Finding the pressure that gives BaClF (P4/nmm) its desired transverse speed of sound

The aim here is to find the pressure at which BaClF (P4/nmm) attains a transverse speed of sound of 2.11 km/s, to within 0.01 km/s. The answer comes from calculations with PET-OMAD-S, run in UPET 0.3.1. Within this study, a crystal can be computed at 0, 1.5, 3 and 6 GPa only.

A first calculation at 0 GPa yields 2.02 km/s.

Since the first run already used an extreme setting and its result came out too low, there was no choice about the direction of the next step. That step was 3 GPa, with a result of 2.11 km/s. That is close enough to the target of 2.11 km/s, so the search stops after two runs.